**Solving for thickness of a film with (110) faces at a prescribed surface energy of ScN (rock salt)**

Task: find the thickness of a film with (110) faces at which ScN (rock salt) has a surface energy of 2.948 J/m² (tolerance 0.010 J/m²). Method: PBEsol, in VASP. The admissible settings are 4.7, 7.9, 11.1 and 14.2 Å, and no others.

Run 1 (11.1 Å): 2.969 J/m².

The value is too high. One run does not give the direction, so a second run follows at 14.2 Å: 2.942 J/m². That meets the target of 2.948 J/m² within the tolerance, so no further run is needed.